At which biaxial strain in the (001) plane does the density of BaZrTe6 (Amm2) reach 6.736 g/cm³, within 0.010 g/cm³? Calculations with PBE+D3(BJ) in VASP 6.6.1 answer this. Calculations can be done at -0.75, 0, +0.75 and +1.5 % and at no other setting.

At 0 %, the first run gives 6.779 g/cm³.
It is known that stretching a crystal usually lowers its density. With the current value too high, the search continues at +0.75 %, which yields 6.707 g/cm³.
No available setting meets the target. The target of 6.736 g/cm³ falls between the results of the neighbours 0 % and +0.75 %, neither of which is close enough, and the nearer one is +0.75 % at 6.707 g/cm³. Linear interpolation places the target at about +0.45 %.